**Selecting from crystals that contain antimony by minimum direct gap**

Which of 8 crystals that contain antimony has a minimum direct gap of 0.50 eV, within 0.03 eV? The minimum direct gap is calculated for one candidate at a time with revPBE in SIESTA.

The table below lists the volume per atom of each candidate, taken from previous calculations.

| candidate | volume per atom (Å³) |
|---|---|
| LaCuSbCl (R3m) | 39.8 |
| Al2SbAs (P-4m2) | 27.3 |
| Al3Sb2As (Imm2) | 28.4 |
| Li2NbSbO6 (R3) | 11.2 |
| Al5Sb3As2 (I-4m2) | 28.2 |
| AlSb (wurtzite) | 30.9 |
| K3Sb (P6_3/mmc) | 45.8 |
| Al3SbAs2 (Imm2) | 26.3 |

Previous calculations on crystals that contain antimony show that a smaller minimum direct gap is mostly found together with a larger volume per atom. The next candidate is chosen with this in mind.

AlSb is calculated first. Its minimum direct gap is 1.01 eV.

Being too high, the last result points to a larger volume per atom. LaCuSbCl, with 39.8 Å³, is calculated next and gives 1.61 eV.

LaCuSbCl does not follow the expected trend: its result lies further from the target. This shows that volume per atom is not all that counts. The search continues. Since the value exceeds the target, the next candidate has a larger volume per atom. This is K3Sb (45.8 Å³), which yields 0.49 eV.

Since the value is sufficiently close to the target of 0.50 eV, this is the crystal that was being looked for. The search required three runs.